### Finding the biaxial strain in the (001) plane that gives AlIn3As2P2 (Cm) a chosen volume per atom

We vary the biaxial strain in the (001) plane for AlIn3As2P2 (Cm). The goal is a volume per atom of 26.021 Å³, within 0.060 Å³. The calculations use PET-OMat-S in UPET. The runs are limited to -2, -1, 0, +1 and +2 %.

The first run is at 0 %. It gives 26.344 Å³.

The last result was too high. The next step follows from the fact that stretching a crystal usually gives it more volume. We therefore try -1 %. The run gives 26.038 Å³. This result matches 26.021 Å³ within the tolerance. So the search is complete.